## Screening crystals of space group Cm by bulk modulus

The aim is to find, among 10 crystals of space group Cm, one with a bulk modulus of 75.21 GPa, within 5.00 GPa. Candidates are calculated one by one with PET-OMAD-S+D3(BJ) in UPET 0.3.1.

Known values of the formation energy, from earlier calculations:

\begin{tabular}{lr}
\hline
candidate & formation energy (eV/atom) \\
\hline
AlGaInN3 & -0.739 \\
AlGaInSb3 & -0.023 \\
AlGaInP3 & -0.328 \\
Sc2AlInN4 & -1.375 \\
YSc4InN6 & -1.769 \\
AlGa3InN5 & -0.427 \\
Al6SbAsP4 & -0.386 \\
Y4ScInN6 & -1.673 \\
AlGaInAs3 & -0.243 \\
AlB5P3N3 & -0.384 \\
\hline
\end{tabular}

In earlier results for crystals of space group Cm, formation energy and bulk modulus mostly move in opposite directions. A candidate with a higher formation energy is therefore expected to have a lower bulk modulus.

Sc2AlInN4 comes first. Its bulk modulus is 203.77 GPa.

Since the value is too high, AlGaInSb3 is tried next for its higher formation energy of -0.023 eV/atom. It gives 51.95 GPa.

Linear estimate: a formation energy of about -0.230 eV/atom. Nearest remaining candidate: AlGaInAs3, at -0.243 eV/atom. Result: 66.14 GPa.

A linear estimate from the last two results gives a formation energy of about -0.384 eV/atom. The closest remaining candidate is AlB5P3N3, with -0.384 eV/atom. It gives 113.38 GPa.

By a straight line through the two latest results, the target lies near a formation energy of -0.270 eV/atom. AlGaInP3, at -0.328 eV/atom, is nearest and gives 79.77 GPa.

A match. Search finished after five runs.